# Sr4CoCuN4 (C2/m): the biaxial strain in the (001) plane required for a specified mean nearest-neighbour distance

To locate the biaxial strain in the (001) plane giving a mean nearest-neighbour distance of 2.0762 Å (within 0.0006 Å) for Sr4CoCuN4 (C2/m), a series of PBEsol calculations was run in Quantum ESPRESSO. The grid of settings comprised -0.5, 0, +0.5 and +1 % only.

A first calculation was made at 0 % and gave 2.0720 Å. The run so far had given a value that was too low. The next setting, +0.5 %, was taken on the side indicated because stretching a crystal usually moves its atoms apart. It yielded 2.0760 Å. With this result inside the tolerance, the search ended.